Question: which of the 8 crystals of the WC type reaches a formation energy of -0.7973 eV/atom, within 0.0300 eV/atom? It is answered by calculating one candidate at a time with LDA in Quantum ESPRESSO.

Given data: the mean nearest-neighbour distance of every candidate, taken from earlier calculations.

```
candidate	mean nearest-neighbour distance (Å)
MoP	2.4256
NiCu	2.4341
CdS	2.7017
HfN	2.2632
WS	2.4534
MgRu	2.7010
WN	2.1710
LaY	3.5243
```

To choose the next candidate, use the trend seen earlier for crystals of the WC type: those with a larger mean nearest-neighbour distance mostly have a higher formation energy. Starting with HfN, the result is -1.7807 eV/atom. The result lies below the target, so CdS, whose mean nearest-neighbour distance is larger at 2.7017 Å, is tried. It gives -0.3850 eV/atom. Drawing a straight line through the last two results gives a mean nearest-neighbour distance of about 2.5722 Å for the target. Next, then, is WS (2.4534 Å), with -0.1199 eV/atom. Against the rule of thumb, WS moved the value away from the target. The mean nearest-neighbour distance alone does not decide, and the search goes on. To bring the value down, MoP is taken next, since its mean nearest-neighbour distance is smaller (2.4256 Å). The result is -0.7865 eV/atom. Match found. The search is complete after four runs.